Setting the volume per atom of In2SeS (P3m1) by adjusting the pressure

We want the pressure at which In2SeS (P3m1) has a volume per atom of 26.50 Å³, give or take 0.10 Å³, and find it with PBE+D3(BJ) in the unnamed plane-wave code. The set of possible runs is fixed: 0, 1.5, 3 and 4.5 GPa.

The search begins with a run at 0 GPa, giving 27.71 Å³. The current value is too high. It is known that pressure lowers the volume per atom, so 1.5 GPa is the sensible next step. The run at 1.5 GPa gives 26.46 Å³. That is close enough to the target of 26.50 Å³, and the search stops after two runs.